### Searching crystals that contain zirconium for a target density

We ask which of 10 crystals that contain zirconium has a density of 8.3 g/cm³, within 0.2 g/cm³. We compute the density for one candidate at a time with MACE-MPA-0 in MACE 0.3.16.

The table below lists the known mean atomic mass of each candidate.

\begin{tabular}{lrr}
\hline
candidate & structure & mean atomic mass (u) \\
\hline
ZrHfO4 & I-4m2 & 55.62 \\
ZrHfTiNbO8 & I-4 & 44.87 \\
ZrRu2Mo & P4/mmm & 97.33 \\
Zr2NbW3N6 & P3m1 & 75.91 \\
ZrHf2NbO8 & P-4m2 & 55.76 \\
ZrHf2SnO8 & R3m & 57.91 \\
ZrHf2SiO8 & R3m & 50.36 \\
Zr12AlInCo2Sb2 & P-6 & 88.77 \\
Zr4Ta4SiCN4 & C222 & 84.63 \\
MgZr2P3Cl & P4/mmm & 47.88 \\
\hline
\end{tabular}

Among crystals that contain zirconium, those with a higher mean atomic mass mostly have a higher density, according to earlier results. The search uses this trend. Our first candidate, ZrHfO4, yields 6.3 g/cm³. The result is too low. We therefore pick a crystal with a higher mean atomic mass: Zr2NbW3N6, at 75.91 u. It gives 11.2 g/cm³. By a linear estimate, the target corresponds to a mean atomic mass of about 63.90 u. ZrHf2SnO8, at 57.91 u, is the nearest remaining choice. It yields 8.7 g/cm³. The last two results define a straight line. It meets the target at a mean atomic mass of roughly 55.03 u. We take ZrHf2NbO8 (55.76 u), the nearest candidate left, and obtain 8.2 g/cm³. It matches 8.3 g/cm³ within the tolerance. The search ends after four runs.